The question here is at which strain along [100] under uniaxial stress the transverse strain of Sn2Pb3S5 (C2/m) reaches 0.269 %, within 0.060 %. Calculations with PET-OMAD-S in UPET 0.3.1 answer it. One thing to be aware of is that the setting cannot be varied freely. Runs are possible at -1.6, -0.8, +0.8 and +1.6 % and at no other values.

A first run at +1.6 % gives -0.654 %. The current result is too low, and a crystal that is stretched in one direction usually shrinks across it. Putting those two together, the next setting to try was +0.8 %. It gave -0.342 %. If the value changed linearly, the target would be reached near -0.77 %. So the next run is at -0.8 %, the nearest setting available, giving 0.283 %. Since this is within the tolerance, the search is finished, with three runs in total.